**Electronic permittivity search among crystals that contain aluminium**

The electronic permittivity of 15 crystals that contain aluminium is calculated one by one with PBE (VASP) until one reaches 8.6 within 0.2. Candidates with their minimum direct gap, as calculated before:

| candidate | minimum direct gap (eV) |
|---|---|
| Al2SbP (Cm) | 0.926 |
| Sc2AlGaN4 (Pm) | 2.667 |
| AlAgS2 (I-42d) | 1.881 |
| Al3AsP2 (Pmn2_1) | 1.321 |
| LaAlO3 (cubic perovskite) | 3.625 |
| Al5InN6 (P31m) | 2.929 |
| YAl3N4 (Cmmm) | 1.754 |
| ScAlGa2N4 (P-42m) | 2.729 |
| ScAl5N6 (R32) | 2.782 |
| GaAlN2 (R3m) | 2.523 |
| Sc2AlN3 (I-4m2) | 2.404 |
| Al5InN6 (R32) | 2.136 |
| Al7GaN8 (Pm) | 3.686 |
| Al2InP3 (Pmm2) | 1.600 |
| Al4AsP3 (P-4m2) | 1.524 |

The choice of candidates relies on earlier results for crystals that contain aluminium, in which a larger minimum direct gap has mostly come with a lower electronic permittivity. Start with ScAlGa2N4: 6.0. To bring the result up, Al4AsP3 is calculated next, with a smaller minimum direct gap of 1.524 eV. It gives 8.5. This crystal fits. No further candidates checked.